We want to find the biaxial strain in the (0001) plane at which MoS2 (P6_3/mmc) has a volume per atom of 16.4 Å³, allowing 0.1 Å³ either way. Each run is a calculation with PBE+D3(BJ) in GPAW 26.7.0. Runs are available at -3, -2, -1 and 0 % and at no other settings.

To begin, we try 0 %. The result is 17.3 Å³. The result is too high, and stretching a crystal usually gives it more volume. Following that, we choose −1 % for the next run and obtain 17.0 Å³. A linear estimate from the last two runs points to about −3.0 %. The nearest setting available is −3 %, and there the result is 16.4 Å³. That is within the tolerance, and no further runs are needed.